Among 15 crystals of space group P-43m, the one with a mean nearest-neighbour distance of 2.387 Å, within 0.030 Å, is sought. The mean nearest-neighbour distance is calculated for one candidate at a time, with PBEsol in the unnamed plane-wave code.

The candidates are listed below, with their known mean atomic mass.

```
candidate,mean atomic mass (u)
Be3CuS4,27
Cd4Te3S,108
Ga4PN3,44
Cu3AsSe4,73
Hg3PbS4,117
Ga3InAs4,78
Li3CrS4,25
CdHg3Te4,153
Al4PN3,23
Pt4Si3Ge5,102
In7CuAu4,138
InAu4Pd7,137
Mg3ZnSe4,57
ZrTi3Co4Sb4,80
In4PN3,67
```

Earlier results for crystals of space group P-43m show that those with a higher mean atomic mass mostly have a larger mean nearest-neighbour distance. This is used to guide the choice.

First, In7CuAu4 is calculated. The result is 2.766 Å. The value is too high. The next candidate, Cu3AsSe4, has a lower mean atomic mass (73 u). For it, 2.374 Å is obtained. The target of 2.387 Å is met by this crystal. The search stops here.